Calculations with Tersoff in LAMMPS serve to find the biaxial strain in the (100) plane that brings the maximum zone-centre phonon frequency without LO shift of SiGe7 (Pmm2) to 440.7 cm⁻¹, to within 3.0 cm⁻¹. Calculations are available only at -3, -1.5, 0, +1.5 and +3 %, so the answer must be chosen from these settings.

At +3 %, the starting point, the result is 401.7 cm⁻¹.

A value below the target at the extreme first setting leaves only the settings on one side. Of these, +1.5 % comes next and yields 408.7 cm⁻¹.

As the previous step helped but did not suffice, the setting is moved on to -1.5 %. The result is 439.3 cm⁻¹.

The result is within the tolerance, which ends the search after three runs.